For Al2SbAs (P-4m2), we search for the pressure that gives a lattice parameter a of 4.1906 Å within 0.0040 Å. The runs use PBEsol in VASP. Calculations are available only at 0, 1, 2, 3 and 4 GPa.

At 3 GPa, the result is 4.1285 Å.

The current result is too low. It is known that pressure usually shortens the lattice parameters. The search therefore moves to 1 GPa, which gives 4.1678 Å.

The last two runs suggest, by a straight line, about -0.2 GPa. The closest setting we can use is 0 GPa. It yields 4.1895 Å.

This value is close enough to 4.1906 Å. The search is complete after three runs.

All runs described above are listed below in order.

| pressure (GPa) | a (Å) |
|---|---|
| 3 | 4.1285 |
| 1 | 4.1678 |
| 0 | 4.1895 |